I ran HSE06 in VASP 6.6.1 to find the strain along [111] under uniaxial stress at which SrGe2PbO6 (Fm-3m) reaches a volume per atom of 11.234 Å³. The tolerance was 0.010 Å³. Any run would have to use one of -1.5, -0.75, 0, +0.75 and +1.5 %.

The first run, at 0 %, gives 11.128 Å³.

Right now the value is too low. Since stretching a crystal usually gives it more volume, I moved to +1.5 %. The value there is 11.237 Å³.

That is close enough to the target of 11.234 Å³, and I stopped there.